The search covers 8 crystals of space group Pmm2 and seeks an effective hole mass of 1.3 mₑ, within 0.1 mₑ, using GFN1-xTB in tblite 0.8.0 for one candidate after another.

The following table gives the band gap of each candidate from earlier calculations.

| candidate | band gap (eV) |
|---|---|
| B4P3N | 1.87 |
| B3AsP2 | 1.76 |
| B4SbAsP2 | 1.14 |
| W3MoS8 | 1.42 |
| WMo3Se8 | 1.11 |
| W3MoSe8 | 1.20 |
| AlB7P4N4 | 0.37 |
| GaB7P4N4 | 0.43 |

Earlier results for crystals of space group Pmm2 show that those with a larger band gap mostly have a smaller effective hole mass. This guides the choice of candidates.

The first candidate is B4P3N. Its effective hole mass is 0.3 mₑ. Too low. A candidate with a smaller band gap follows, namely WMo3Se8 at 1.11 eV, and yields 1.0 mₑ. That is too low, so the next candidate has a smaller band gap: GaB7P4N4, with a band gap of 0.43 eV. It gives 1.8 mₑ. The search ends without a match. The results so far and the rule that guides the search place the wanted crystal at a band gap between 0.43 eV and 1.11 eV, but no untried candidate falls in that range. The closest result belongs to WMo3Se8, at 1.0 mₑ.